# Matching a target formation energy within a set of crystals of space group Pm that contain nitrogen

Among 15 crystals of space group Pm that contain nitrogen, we look for one with a formation energy of -0.960 eV/atom within 0.050 eV/atom, calculating the formation energy with PBE in SIESTA 5.4.2 for one candidate at a time.

For each candidate, the volume per atom is already known from earlier calculations:

```json
[
  {"candidate": "Ge2SnN4", "volume per atom (Å³)": 14.2},
  {"candidate": "In8Sb3N5", "volume per atom (Å³)": 24.3},
  {"candidate": "HfSi2GeSn2N8", "volume per atom (Å³)": 14.3},
  {"candidate": "AlGaIn6N8", "volume per atom (Å³)": 15.1},
  {"candidate": "ScAl2InN4", "volume per atom (Å³)": 12.8},
  {"candidate": "ScAlGaInN4", "volume per atom (Å³)": 13.2},
  {"candidate": "In4SbAs2N", "volume per atom (Å³)": 27.6},
  {"candidate": "HfGe2N4", "volume per atom (Å³)": 14.4},
  {"candidate": "Al4AsP2N", "volume per atom (Å³)": 18.6},
  {"candidate": "Ge2SiN4", "volume per atom (Å³)": 12.2},
  {"candidate": "SiGe5N8", "volume per atom (Å³)": 12.6},
  {"candidate": "Al2Ga2Sb3N", "volume per atom (Å³)": 25.0},
  {"candidate": "Al2GaInN4", "volume per atom (Å³)": 12.3},
  {"candidate": "ScGa2InN4", "volume per atom (Å³)": 13.6},
  {"candidate": "Sc6AlInN8", "volume per atom (Å³)": 11.4}
]
```

The choice follows a trend from earlier results for crystals of space group Pm that contain nitrogen: where the volume per atom is larger, the formation energy is mostly higher as well.

1. We calculate HfGe2N4 first and obtain -0.527 eV/atom.
2. This is too high, so we turn to a crystal with a smaller volume per atom: Sc6AlInN8, with 11.4 Å³, which gives -1.714 eV/atom.
3. The last two results, joined by a straight line, point to a volume per atom of about 13.3 Å³. Among the candidates left, ScAlGaInN4 with 13.2 Å³ is nearest, and its result is -0.978 eV/atom.

The result matches the target within the tolerance, which identifies this crystal as the one sought.